**Tuning the phonon-limited hole mobility at 300 K normal to the strained plane of Ge (diamond) by biaxial strain in the (001) plane**

We ask at which biaxial strain in the (001) plane the phonon-limited hole mobility at 300 K normal to the strained plane of Ge (diamond) reaches 9618.71 cm²/(V s), within 600.00 cm²/(V s), and answer with PBEsol calculations in Quantum ESPRESSO. For the mobility, the bands were fitted to HSE06 in VASP, and the electron–phonon couplings come from a GGA in Quantum ESPRESSO. Runs are available at -3.6, -2.4, -1.2 and 0 % and at no other setting.

The search begins at -3.6 %, which gives 13279.39 cm²/(V s). With the first run at an end setting already too high, the search continues in the one direction left open. It tries -1.2 % and obtains 4421.89 cm²/(V s).

From the last two runs, a linear estimate puts the target at about -2.6 %. The run at -2.4 %, the nearest available setting, returns 9570.23 cm²/(V s). The result lies within the tolerance, which ends the search after three runs.

The next table gives each run from the description above in its original order.

```
strain (%)  phonon-limited hole mobility at 300 K normal to the strained plane (cm²/(V s))
-3.6                                                                              13279.39
-1.2                                                                               4421.89
-2.4                                                                               9570.23
```